# Selecting from crystals that contain yttrium by band gap

Among 13 crystals that contain yttrium, we look for one whose band gap equals 1.1 eV to within 0.1 eV. The band gap is calculated with PBEsol in SIESTA 5.4.2, one candidate after another. The geometries entering these calculations come from a prior relaxation with r2SCAN.

The mean atomic mass of each candidate is known beforehand and is listed below.

| candidate | mean atomic mass (u) |
|---|---|
| YGaO3 (R-3c) | 41.33 |
| YScAlInN4 (Pm) | 41.46 |
| Y2ScGa2InN6 (Cm) | 46.76 |
| YScTaNbO8 (P2) | 44.64 |
| Y3TiO6 (P-62m) | 41.06 |
| Y3Si6N11 (P4bm) | 29.47 |
| Y3AlInN5 (Cm) | 47.86 |
| YAg (CsCl type) | 98.39 |
| YNiC2 (Amm2) | 42.91 |
| YSc4In3N8 (Pm) | 45.33 |
| Y4CdAgHg2 (R-3m) | 122.14 |
| YSc3In4N8 (P3m1) | 49.69 |
| LuY2Cd3 (P-3m1) | 115.00 |

For crystals that contain yttrium, earlier results suggest that the mean atomic mass and the band gap tend to move in opposite directions: a higher mean atomic mass mostly comes with a smaller band gap. This helps us choose among the candidates. The search opens with LuY2Cd3, whose calculated band gap is 0.0 eV. Since the value is too low, the search turns to a lower mean atomic mass, choosing YAg (98.39 u). It gives 0.0 eV. To raise the result, a candidate with a lower mean atomic mass is selected: YSc3In4N8 (49.69 u), giving 1.1 eV. This crystal thus meets the target of 1.1 eV within the tolerance, and the search is complete after three runs.